How the biaxial strain in the (0001) plane can be chosen to give NiRu (R-3m) a required density

This section shows how the biaxial strain in the (0001) plane needed for a density of 10.42 g/cm³ in NiRu (R-3m) can be found by calculation. We accept a deviation of 0.02 g/cm³ and use optB88-vdW in SIESTA. It should be kept in mind that runs are possible at 0, +1, +2 and +3 % and at no other settings.

We begin at +2 % and obtain 10.29 g/cm³.

The value so far is too low. We know that stretching a crystal usually lowers its density, so the next setting to try is 0 %. It gives 10.57 g/cm³.

If we draw a straight line through the last two runs, it meets the target at roughly +1.1 %. We therefore take the nearest available setting, +1 %, and obtain 10.43 g/cm³.

With this result the target is met within the tolerance. In total the search required three runs.